### Adjusting the share of Zn replaced by Mg to obtain a target volume per atom for ZnAu (CsCl type)

To locate the share of Zn replaced by Mg giving a volume per atom of 15.872 Å³ (within 0.100 Å³) for ZnAu (CsCl type), a series of PBEsol calculations was run in Quantum ESPRESSO. The grid of settings comprised 0, 33.3, 66.7 and 100 % only.

The first run, at 100 %, gave 17.253 Å³. Since the result from the extreme setting used first was too high, all remaining candidates lay on one side of it. The run with 33.3 % followed and yielded 15.917 Å³. The value was within the tolerance, and the search was complete after two runs.